The goal is a density of 7.32 g/cm³ for NbW3S8 (Pmm2), give or take 0.01 g/cm³. The question is what biaxial strain in the (010) plane gets there. We use GFN1-xTB calculations in tblite to find out. Runs were possible at a fixed set of settings only. These were -1, -0.5, 0, +0.5 and +1 %.

We start at 0 %. The result is 7.38 g/cm³. It is known that stretching a crystal usually lowers its density. With the value too high, the search turns to +0.5 %. The result there is 7.32 g/cm³. That is within the tolerance, and the search ends.